### Finding the biaxial strain in the (001) plane that sets the minimum optical phonon frequency of Pt2Si (I4/mmm)

At which biaxial strain in the (001) plane does the minimum optical phonon frequency of Pt2Si (I4/mmm) reach 140.4 cm⁻¹, within 0.6 cm⁻¹? Calculations with PBEsol in VASP answer this. The choice of setting is limited to -1, -0.5, 0, +0.5 and +1 %.

Start at 0 %. The result is 137.6 cm⁻¹. This is below the target. With only one run, the direction is unclear. So we also run at +0.5 %. The result is 140.4 cm⁻¹. This meets the target 140.4 cm⁻¹. No further runs are needed.